For Pb3SeS2 (I4/mmm), we seek the biaxial strain in the (001) plane that brings the minimum direct gap to 0.327 eV, allowing a deviation of 0.006 eV. The values come from Quantum ESPRESSO calculations with WC. The structures used here are those obtained from a preceding relaxation with PBE. Calculations are available at 0, +0.8, +1.6 and +2.4 % and at no other settings.

At +2.4 %, the starting point, the result is 0.439 eV. The first run was placed at one end of the range of settings, and its result came out too high. Only settings on one side are left to try, so the search moves to +0.8 %, which gives 0.370 eV.

The linear estimate from the last two runs is about −0.20 %, and the nearest available setting, 0 %, yields 0.327 eV. Thus 0 % is the setting sought, with a value of 0.327 eV, found after three runs.